**Share of Mg replaced by Al required for a target density of Mg (hcp)**

The share of Mg replaced by Al is sought at which Mg (hcp) has a density of 2.228 g/cm³ within 0.050 g/cm³. Each run is a CHGNet 0.3.0 calculation in the chgnet package. Runs can be performed at 0, 25, 50, 75 and 100 % and at no other setting.

The first run, at 75 %, gives 2.454 g/cm³. The result exceeds the target, and one run cannot show the way, so a run at 50 % follows. It yields 2.199 g/cm³.

The target 2.228 g/cm³ is met within the tolerance, which ends the search after two runs. Exactly 2.228 g/cm³ lies at about 52.8 %, by interpolation between runs.